**Band gap across crystals that contain sulfur: search for a target value**

Among 12 crystals that contain sulfur, we look for one whose band gap equals 2.25 eV, within 0.09 eV, calculating one candidate after another with DD-RSH-CAM in the unnamed plane-wave code. All calculations use structures relaxed beforehand with r2SCAN.

The mean atomic mass of each candidate is already known and appears in the table below.

| candidate | mean atomic mass (u) |
|---|---|
| CdS (R3m) | 72.2 |
| Cd4SeS3 (Pmm2) | 78.1 |
| Zn2GaAgS4 (I-42m) | 54.6 |
| CuSbS2 (Pnma) | 62.4 |
| Zn4SeS3 (Pmm2) | 54.6 |
| Sr2Sb2S3O2 (C2/m) | 60.8 |
| TeSO6 (R-3) | 32.0 |
| Mg2GaAgS4 (I-42m) | 44.3 |
| ZnS (P6_3mc) | 48.7 |
| MgZnGaAgS4 (I-4) | 49.4 |
| Li2AlInSeS3 (P1) | 41.4 |
| MgCdS2 (I-42d) | 50.2 |

Earlier results for crystals that contain sulfur show that those with a higher mean atomic mass mostly have a smaller band gap. This guides the choice of the next candidate.

First, we calculate CdS and obtain 2.66 eV. This is too high, so the next candidate has a higher mean atomic mass: Cd4SeS3, at 78.1 u. It gives 2.30 eV. The search therefore ends with this crystal as the one sought.